Among 15 crystals that contain indium, the question is which has a band gap of 3.920 eV, within 0.090 eV. To answer it, candidates are calculated in turn with r2SCAN in GPAW. Previous calculations provide the formation energy of each candidate. They are listed in the table below.

| candidate | structure | formation energy (eV/atom) |
|---|---|---|
| LaIn2 | Imma | -0.68 |
| Sc3Al2InN6 | C2 | -1.44 |
| MgInBr3 | Pnma | -1.45 |
| InH2F | P4/mmm | -0.73 |
| In4BP5 | Cm | -0.22 |
| InC | rock salt | 1.34 |
| In2O3 | Pnma | -1.62 |
| NbInCS | R3m | -0.30 |
| Al3In3As5P | Cm | -0.50 |
| La2LuInO6 | R3 | -3.19 |
| InCuSnBi | P3m1 | 0.10 |
| In2Ag9Sn | P-3m1 | -0.01 |
| AlIn3Ag4Te8 | C2 | -0.39 |
| InCu2Sn | Cmmm | 0.21 |
| In6Sb2P3N | P3m1 | -0.11 |

For crystals that contain indium, previous results suggest a simple guide: where the formation energy is higher, the band gap is mostly smaller. The candidates are picked with this in mind.

The search starts with NbInCS, which gives 0.767 eV. The result falls short, and the next choice is La2LuInO6, whose formation energy of -3.19 eV/atom is lower. It yields 3.964 eV. With this result the search is complete, and this is the crystal that was looked for.